Which of the crystals that contain zinc has the desired volume per atom

Among 10 crystals that contain zinc, the task is to identify a crystal whose volume per atom equals 27.864 Å³ within 0.400 Å³. Each candidate in turn is calculated with optB88-vdW in SIESTA 5.4.2. For all candidates the mean atomic mass is available in advance, as shown below.

| candidate | mean atomic mass (u) |
|---|---|
| ZnCl2 (R-3m) | 45 |
| CaZnBiF (P4/nmm) | 83 |
| ZnSnSe2 (Imma) | 86 |
| MgZnO2 (P-6m2) | 30 |
| Zn4Se3S (Pmm2) | 66 |
| BaSrZn2S2O2 (Amm2) | 56 |
| Zn2CdGeO4 (Pm) | 47 |
| LiLaZn4Ge4 (P4mm) | 70 |
| Zn3SeS2 (P3m1) | 57 |
| Zn2InPN4 (I-4) | 42 |

The choice was guided by a trend seen in earlier results for crystals that contain zinc, namely that a higher mean atomic mass mostly comes with a larger volume per atom.

1. The first calculation is made for LiLaZn4Ge4 and gives 19.959 Å³.
2. As this is below the target, the next candidate is ZnSnSe2, whose mean atomic mass of 86 u is higher. Its calculation yields 27.760 Å³.

This crystal is therefore the one that was sought, found after two runs.